Question for this entry: which of the 14 crystals of four elements reaches a band gap of 0.99 eV (within 0.20 eV)? Each candidate gets its own r2SCAN+D3(BJ) calculation in the unnamed plane-wave code. I collected the volume per atom of the candidates from earlier calculations:

```
candidate,volume per atom (Å³)
PtWTe2Se2 (P3m1),23.370
H4CN2O (Pnma),7.905
Ba2SiGeN4 (I-4),14.921
Y2Bi2SbCl (P3m1),31.875
WMoSe3S (Pmn2_1),19.863
CaMgH4O4 (C2/m),9.183
ScZrTaO6 (P4_2nm),12.098
ZrHfTe2Se2 (P2/m),28.386
Zr3Te2Se2S2 (C2),27.181
LuYAl2O6 (Imm2),9.921
MgHg4Te4Se (R3m),33.330
SrAgBiSe3 (P2_1/m),26.881
LiNbNCl (P-6m2),12.970
BiSbS2I2 (Pmn2_1),30.640
```

Earlier results for crystals of four elements show that those with a larger volume per atom mostly have a smaller band gap. I use this to choose the next candidate.

For LuYAl2O6, the first candidate, the result is 5.14 eV. The result is above the target, so I picked Zr3Te2Se2S2, with a larger volume per atom of 27.181 Å³. Result: 0.37 eV. Linear estimate: volume per atom about 24.938 Å³. Nearest remaining: PtWTe2Se2, 23.370 Å³. Result: 0.00 eV. Against the rule of thumb, PtWTe2Se2 took the result further from the target, which shows the volume per atom is not all that matters. To bring the value up I chose WMoSe3S, whose volume per atom of 19.863 Å³ is smaller. Its result is 0.97 eV. This is within tolerance, so the search ends here after four runs.